We are looking among 12 crystals of space group Pmm2 for one with a formation energy of -0.9020 eV/atom, give or take 0.0700 eV/atom. Each candidate is calculated separately with PET-OMat-S+D3(BJ) in UPET 0.3.1.

We already have the mean nearest-neighbour distance for all candidates from earlier calculations. Here they are.

| candidate | mean nearest-neighbour distance (Å) |
|---|---|
| Ti2BrN2Cl | 2.176 |
| Zn8Te7Se | 2.589 |
| Zr2BrN2Cl | 2.318 |
| Cd4PTe2Br | 2.625 |
| Hf2BrN2Cl | 2.302 |
| W2SeS3 | 2.427 |
| AlGaSbP | 2.460 |
| Al5Sb3Te3 | 2.625 |
| YScIn2N4 | 2.302 |
| YAl2InN4 | 2.104 |
| Cd4Te3S | 2.686 |
| ZnHgTeSe | 2.581 |

For crystals of space group Pmm2, earlier results point to a pattern: when the mean nearest-neighbour distance is larger, the formation energy is mostly higher as well. We choose candidates with that in mind.

The first candidate is Ti2BrN2Cl, and its formation energy comes out as -1.6356 eV/atom.

Too low. We move to a larger mean nearest-neighbour distance and take W2SeS3, with 2.427 Å, which gives -0.8508 eV/atom.

That is close enough to -0.9020 eV/atom. This crystal is the answer, and the search took two runs.